### The density of AlGaIn4P6 (Cm) as a function of strain along [100] under uniaxial stress, and where it meets the target

The aim here is a density of 4.328 g/cm³ for AlGaIn4P6 (Cm), accurate to 0.004 g/cm³, and the setting to vary is the strain along [100] under uniaxial stress. All runs use PET-MAD-S 1.6 in UPET. The calculations are limited to a fixed set of settings, namely -3, -1.5, 0, +1.5 and +3 %, and no values in between are available.

We begin at 0 % and obtain 4.310 g/cm³. The value so far is too low. Since stretching a crystal usually lowers its density, the next setting should lie on the side this indicates, and so we take −3 %, which gives 4.352 g/cm³. If we draw a straight line through the last two points, it meets the target near −1.3 %. We take −1.5 %, the closest setting we have, and obtain 4.331 g/cm³. This result is within the tolerance, so the search is finished.